## Searching crystals that contain silver for a target elastic constant C11

Which of 11 crystals that contain silver reaches an elastic constant C11 of 186 GPa within 9 GPa? I address this with PET-OMat-S calculations in UPET, one candidate after another.

From earlier calculations, I have the following values of formation energy for the candidates.

| candidate | structure | formation energy (eV/atom) |
|---|---|---|
| La2Ag17 | R-3m | -0.114 |
| Ti3Ag5 | P4/mmm | 0.068 |
| InAgAu3 | P3m1 | -0.084 |
| TbGaAg2 | Heusler | -0.324 |
| NiAgRu2 | I4/mmm | 0.509 |
| Tl5AgSe3 | P-62m | -0.241 |
| Al3Cu2Ag | P4/mmm | -0.119 |
| Li4InAgPb2 | R-3m | -0.269 |
| Li4InAgSn2 | R-3m | -0.325 |
| CuAgIrRu | P4mm | 0.158 |
| GaAg3Au3Sb | R3m | 0.014 |

I guide the selection by a trend seen in earlier results for crystals that contain silver: a higher formation energy mostly comes with a higher elastic constant C11.

I begin with InAgAu3 and find an elastic constant C11 of 91 GPa. The value lies below the target, so I select CuAgIrRu, with a higher formation energy of 0.158 eV/atom. I find 337 GPa. Following a straight line through the last two results, the target should lie near a formation energy of 0.009 eV/atom. The closest remaining candidate, GaAg3Au3Sb at 0.014 eV/atom, gives 92 GPa. A linear estimate from the last two points gives a formation energy of about 0.069 eV/atom. I therefore calculate Ti3Ag5, with 0.068 eV/atom the closest remaining, and get 107 GPa. I conclude the search after four runs without finding the wanted crystal. The search rule, together with the computed values, places the required formation energy between 0.068 eV/atom and 0.158 eV/atom, and none of the candidates not yet tried lies there. Of all results, the value for Ti3Ag5, 107 GPa, came closest.